# Screening of crystals that contain hafnium for a chosen formation energy

Using MACE 0.3.16 with MACE-MPA-0, the formation energy was computed candidate by candidate to find which of 10 crystals that contain hafnium comes to −0.88 eV/atom within 0.10 eV/atom.

Earlier calculations provide the mean nearest-neighbour distance of each candidate, as given in the table below.

```
candidate    structure  mean nearest-neighbour distance (Å)
Hf3Rh3SiGe2        P-6                               2.5848
ZrHfCrN3          P3m1                               2.1698
Sr2HfTiO6       P4/mbm                               2.1346
HfV          CsCl type                               2.8672
ZrHfO4            P2/c                               2.0777
ZrHfPdPtSi2     Pmc2_1                               2.5800
Ba3Zr2HfO9        Cmmm                               2.2846
Zr2HfTiO8         C222                               2.0372
ZrHfSiGe            Pm                               2.6238
ZrHf5C2N4        P-3m1                               2.2692
```

Since, for crystals that contain hafnium, a larger mean nearest-neighbour distance has mostly been found together with a higher formation energy, this trend served as a guide for the choice. Calculation starts with HfV, which gives 0.18 eV/atom. The value lies above the target. The search therefore moves to ZrHfSiGe, whose mean nearest-neighbour distance of 2.6238 Å is smaller, and obtains −0.80 eV/atom. Because this result lies within the tolerance, this crystal is the one sought, identified after two runs.